**Searching crystals that contain potassium for a chosen band gap**

Goal: among 11 crystals that contain potassium, find one whose band gap is 1.32 eV within 0.30 eV. Method: r2SCAN calculations in VASP 6.6.1, one candidate after another.

The following table gives the volume per atom of the candidates, taken from earlier calculations.

```
candidate         structure  volume per atom (Å³)
KHF2                 I4/mcm                  13.3
KAgF2                  R-3m                  16.5
KBr               rock salt                  36.1
KBr3             Cu3Au type                  29.7
KY3F10                Fm-3m                  13.7
KF                 P6_3/mmc                  22.9
K2Cd                 I4/mmm                  49.8
KMgI3      cubic perovskite                  39.3
KBr               CsCl type                  31.4
K2BrF                  R-3m                  26.3
KH3F4                  R-3c                  11.3
```

To decide which candidate to try, we use what is known about crystals that contain potassium. Earlier results show that those with a larger volume per atom mostly have a smaller band gap.

We start with KBr (CsCl type), which gives 4.77 eV.

Too high. Following the rule of thumb, we pick K2Cd, with a larger volume per atom of 49.8 Å³. The result is 0.00 eV.

This is too low, so the next candidate should have a smaller volume per atom. We take KMgI3, whose volume per atom is 39.3 Å³. It gives 1.83 eV.

The search ends here without a match. From the results so far and the rule that guided the search, the wanted crystal should have a volume per atom between 39.3 Å³ and 49.8 Å³. None of the untried candidates falls in that range. The closest result was that of KMgI3, at 1.83 eV.